Which of 13 crystals of space group P3m1 has a minimum optical phonon frequency of 38.8 cm⁻¹, within 5.0 cm⁻¹? We calculate the minimum optical phonon frequency with PET-OMAD-S+D3(BJ) in UPET, one candidate after another.

Earlier calculations give the volume per atom of each candidate, as the following table lists.

```
candidate   volume per atom (Å³)
Zn3Te2Se                  25.196
YScAlN3                   10.942
MgCd5Te6                  32.816
MgZn2S3                   19.695
AlGaIn4P6                 23.008
LaYO3                     14.533
Mg2ZnCdSe4                24.831
W4TeS7                    17.258
Al2SbAs                   25.094
MgCd5S6                   23.680
GaInAsN                   18.407
MgCd5Se6                  26.934
GaInSb2                   30.379
```

Among crystals of space group P3m1, a larger volume per atom mostly goes with a lower minimum optical phonon frequency, according to earlier results. The search uses this to pick the next candidate.

Our first calculation, for GaInSb2, gives a minimum optical phonon frequency of 26.5 cm⁻¹. Since the result is too low, the next candidate has a smaller volume per atom. We choose MgCd5Se6 (26.934 Å³) and obtain 19.0 cm⁻¹. For MgCd5Se6, the result departs from the target despite the rule of thumb. The volume per atom alone does not determine the outcome. Since the result is too low, the next candidate has a smaller volume per atom. We choose MgCd5S6 (23.680 Å³) and obtain 24.3 cm⁻¹. A straight line through the last two results puts the target at a volume per atom of about 14.778 Å³. Of the remaining candidates, LaYO3 comes closest, with 14.533 Å³, and gives 144.8 cm⁻¹. A straight line through the last two results crosses the target at a volume per atom near 22.579 Å³. We therefore calculate AlGaIn4P6, whose volume per atom of 23.008 Å³ is closest, and get 34.1 cm⁻¹. This crystal meets the target of 38.8 cm⁻¹, and the search stops.